This search looks for the share of Br replaced by Cl that brings the volume per atom of CsPbBr3 (cubic perovskite) to 39.41 Å³ (tolerance 0.20 Å³). Calculations use PBE+D3(BJ) in CP2K. The available settings are limited to 0, 33.3, 50, 83.3 and 100 %, and the answer must be sought among these.

The first run, at 50 %, gives 39.03 Å³. Too low so far. To see which direction helps, a second run at 100 %: 36.39 Å³. That went the wrong direction. Next is 0 % on the other side, which gives 41.75 Å³. The results at 0 % and 50 % fall on either side of the target, so we picked 33.3 % in between: 39.93 Å³. No setting hits the target. 33.3 % and 50 % are neighbours and their results bracket 39.41 Å³, yet both miss the tolerance. Best of the two is 50 % with 39.03 Å³. Interpolating linearly, the target would be reached at about 43 %.

All runs so far, in the order we ran them:

\begin{tabular}{lr}
\hline
share replaced (\%) & volume per atom (Å³) \\
\hline
50 & 39.03 \\
100 & 36.39 \\
0 & 41.75 \\
33.3 & 39.93 \\
\hline
\end{tabular}